Question: at which biaxial strain in the (100) plane does the minimum direct gap of SiO2 (P4_12_12) reach 5.943 eV, within 0.004 eV? Answered with MS2 calculations in VASP. All geometries come from a prior relaxation with PBEsol. Only the settings -1, 0, +1 and +2 % are open for runs.

At 0 % the calculation gives 5.973 eV.

Above target. To find the direction, a second run at -1 %: 6.002 eV.

A straight line through the last two runs reaches the target at about +1.0 %. Nearest available setting: +1 %, giving 5.944 eV.

This meets the target within the tolerance, and no further runs are needed.